## Search among crystals that contain scandium for a target band gap

Target: a band gap of 0.66 eV, within 0.10 eV. Candidates: 9 crystals that contain scandium. Method: LDA in GPAW, one candidate per run.

Values of mean nearest-neighbour distance for each candidate, from earlier calculations, are listed below.

<table>
<tr><th>candidate</th><th>mean nearest-neighbour distance (Å)</th></tr>
<tr><td>ScCuS2 (P3m1)</td><td>2.30</td></tr>
<tr><td>LaScO3 (P-6m2)</td><td>2.19</td></tr>
<tr><td>ScN (WC type)</td><td>2.24</td></tr>
<tr><td>Sc2InN3 (Immm)</td><td>2.20</td></tr>
<tr><td>YScO3 (R-3c)</td><td>2.07</td></tr>
<tr><td>ScPt3 (Cu3Au type)</td><td>2.77</td></tr>
<tr><td>ScAlBi2O6 (R3)</td><td>2.00</td></tr>
<tr><td>ScAg (CsCl type)</td><td>2.89</td></tr>
<tr><td>Sc3Ga3In2 (P-6m2)</td><td>2.87</td></tr>
</table>

Earlier results for crystals that contain scandium show that those with a larger mean nearest-neighbour distance mostly have a smaller band gap. This guides the choice of candidates. For ScAg, the first candidate, the calculated band gap is 0.00 eV. Since the value is below the target, ScPt3 is chosen next for its smaller mean nearest-neighbour distance of 2.77 Å. It yields 0.00 eV. Too low. Moving to a smaller mean nearest-neighbour distance, the next run is ScCuS2 (mean nearest-neighbour distance 2.30 Å), with a result of 0.69 eV. This is the required crystal. The search is complete after three runs.